### Search over share of As replaced by Sb for a chosen lattice parameter b of Al5GaAs5P (Pm)

For Al5GaAs5P (Pm), the share of As replaced by Sb is sought at which the lattice parameter b comes to 4.25 Å (within 0.01 Å). Calculations with PBE in VASP 6.6.1 were used for this. Runs can only be performed at the following settings: 0, 40, 60, 80 and 100 %.

A first calculation was made at 100 %, giving 4.32 Å. 60 % was taken next, giving 4.20 Å. This follows because the first run, made at an extreme setting, was too high, so only settings on one side were left. The linear estimate based on the last two points is about 77 %. Since 80 % is the nearest setting that can be used, it was run next and yields 4.26 Å. This falls within the tolerance, so the search is complete after three runs.